For Al3As2P (P3m1), the strain along [11-20] under uniaxial stress is adjusted until the calculated volume per atom lies within 0.02 Å³ of 22.55 Å³. All runs use PBE in GPAW 26.7.0. Only the settings -3, -2, -1 and 0 % can be computed.

A first calculation at 0 % returns 22.66 Å³.

It is known that stretching a crystal usually gives it more volume. With the present value too high, the next run uses -1 % and gives 22.54 Å³. This meets the target: at -1 % the value is 22.54 Å³.